# Picking out one of the crystals of space group I4mm by its band gap

Which of 11 crystals of space group I4mm has a band gap of 1.84 eV, within 0.08 eV? To find out, we calculate the band gap with optB86b-vdW in VASP, one candidate at a time. Before these calculations, the structures had been relaxed with another method, PBE. Here are the candidates with their mean atomic mass, which is known in advance.

| candidate | mean atomic mass (u) |
|---|---|
| BaCaTi2O6 | 36.9 |
| TaSbO5 | 54.7 |
| Ba2Pd4SbAsP2 | 95.9 |
| SnP | 74.8 |
| SrTi2PbO6 | 48.7 |
| BaTi2PbO6 | 53.6 |
| WSiGe | 94.9 |
| BaTi2SnO6 | 44.8 |
| CeNi2SiGe | 71.6 |
| Rb2TaNbO6 | 54.1 |
| BaSrTi2O6 | 41.7 |

For crystals of space group I4mm, earlier results show that the mean atomic mass and the band gap mostly move in opposite directions, so that a higher mean atomic mass goes with a smaller band gap. We used this trend to pick the next candidate.

Our first choice is WSiGe, with a calculated band gap of 0.00 eV.

Since we are below the target, we look for a lower mean atomic mass. For TaSbO5 it is 54.7 u, and the result is 1.80 eV.

This crystal fulfils the target of 1.84 eV. It is the one we were looking for, found after two runs.